# Tuning the volume per atom of ScNbO4 (P2/c) through the biaxial strain in the (001) plane

We want to find the biaxial strain in the (001) plane at which the volume per atom of ScNbO4 (P2/c) reaches 11.67 Å³, within 0.02 Å³. To answer this, we run PBEsol calculations in CP2K 2026.2. Keep in mind that runs are possible at 0, +1, +2 and +3 % and at no other settings.

At 0 %, the first calculation yields 11.55 Å³.

The result is too low. Physics helps with the next choice here: stretching a crystal usually gives it more volume. Following this, we move to +1 %, which gives 11.68 Å³.

This value is close enough to the target, so the search is finished.